Finding the biaxial strain in the (001) plane that gives LaMnO3 (Pnma) a target density

I wanted to find the biaxial strain in the (001) plane at which LaMnO3 (Pnma) has a density of 6.736 g/cm³, give or take 0.010 g/cm³, and used r2SCAN in VASP to get there. For this I'm restricted to runs at -1.6, -0.8, 0, +0.8 and +1.6 %.

At +0.8 % the first calculation gives 6.624 g/cm³. The result so far is too low, and stretching a crystal usually lowers its density. That points to 0 %, and the run there gave 6.681 g/cm³. Linearly, the last two runs point to about -0.77 %. I used -0.8 %, the nearest available setting, which comes out at 6.739 g/cm³. That is within the tolerance, so I stopped there.